### On the biaxial strain in the (001) plane required for a chosen band gap in SrMnO3 (C222_1)

The aim is to find the biaxial strain in the (001) plane that brings the band gap of SrMnO3 (C222_1) to 0.523 eV with a tolerance of 0.007 eV. Calculations are carried out at the PBEsol level in VASP 6.6.1. The search is restricted to the discrete settings -1.5, 0, +1.5 and +3 %.

A first run is performed at +3 % and gives 0.542 eV. With the extreme setting yielding an excessive value in the first run, the remaining candidates all lie on a single side. The subsequent calculation at 0 % returns 0.471 eV. From a linear estimate through the last two points, the target should lie at roughly +2.2 %. At +1.5 %, the closest available setting, we obtain 0.505 eV. Although the results for the adjacent settings +1.5 % and +3 % enclose the target of 0.523 eV, neither is sufficiently close. The search therefore ends without a match, the best result being 0.505 eV for +1.5 %. Interpolating linearly gives an estimate of roughly +2.2 %.